At which share of Al replaced by Sc does the lattice parameter a of Al3GaB2N6 (Cm) reach 11.000 Å, within 0.020 Å? Calculations with PBE in the unnamed code answer this. Calculations are available only at 0, 33.3, 66.7 and 100 %.

A first run at 0 % yields 10.954 Å.

Too low at the end of the range: the first run leaves only one side to search. Running 66.7 % next gives 11.157 Å.

With the target bracketed by 0 % and 66.7 %, the next run, at 33.3 %, gives 10.995 Å.

That lies close enough to the target of 11.000 Å, and the search stops here.